We want to find, among 13 crystals that contain tellurium, a crystal whose minimum direct gap is 0.75 eV, allowing 0.04 eV. The minimum direct gap is calculated for one candidate after another with PBE in VASP.

From earlier calculations we already know the formation energy of every candidate. They are collected here.

```
candidate    structure  formation energy (eV/atom)
Pb6Te5Se          C2/m                       -0.43
Zn4TeSe3            Cm                       -0.63
Ca4TeCI2          C2/m                       -1.04
Mg4Te3Se          P3m1                       -0.96
NaCuTe          P4/nmm                       -0.48
Sb4Te3Se3         C2/m                       -0.18
Mg2Cd2TeSe3         Cm                       -0.86
LiInTe2         I4/mcm                       -0.49
Mg4TeSe2S         P3m1                       -1.18
Pb4Te2SeS         C2/m                       -0.47
Zn3Te2Se          Imm2                       -0.53
GaInTeS             Pm                       -0.38
Ge2PbTe3         P-3m1                       -0.17
```

In earlier results for crystals that contain tellurium, the formation energy and the minimum direct gap mostly move in opposite directions: a higher formation energy tends to come with a smaller minimum direct gap. This informs which candidate we take.

We start with Mg4TeSe2S, which gives 1.58 eV.

The result exceeds the target. Next comes Zn4TeSe3, with a higher formation energy of -0.63 eV/atom, and it gives 0.78 eV.

The search is complete after two runs, since this crystal meets the requirement.